### Finding a target minimum optical phonon frequency among crystals of space group R-3m

Target: a minimum optical phonon frequency of 173.0 cm⁻¹, tolerance 5.0 cm⁻¹, among 14 crystals of space group R-3m. The calculations use PBEsol in VASP 6.6.1 and treat one candidate at a time.

Each candidate already has a calculated bulk modulus. The values are these:

```
candidate	bulk modulus (GPa)
RbYS2	46.53
GaAgO2	155.75
CdPb3Te4	47.69
MgAg	69.69
Bi	39.02
ScZn2Al3O8	186.48
AlGaCu2O4	174.17
ZnGeN2	215.46
K4ZnP2	18.42
SrHgO2	62.15
LiCoO2	160.68
Si5SnN8	273.70
HfNbSi2	143.87
YOF	144.25
```

The choice follows a trend seen in earlier results for crystals of space group R-3m. Those with a higher bulk modulus mostly have a higher minimum optical phonon frequency.

The first candidate is YOF, with a minimum optical phonon frequency of 135.7 cm⁻¹.

The result falls short of the target. We move to a higher bulk modulus and pick ScZn2Al3O8 (186.48 GPa), which gives 166.4 cm⁻¹.

A linear estimate points to a bulk modulus of roughly 195.56 GPa. The closest remaining candidate is ZnGeN2, with 215.46 GPa. It yields 93.2 cm⁻¹.

The rule of thumb fails for ZnGeN2, whose result lies further from the target. Other factors than the bulk modulus matter too. Since the value is too low, we choose Si5SnN8, whose bulk modulus is higher at 273.70 GPa. Its result is 175.0 cm⁻¹.

This crystal is the one the search looks for, and the search ends after four runs.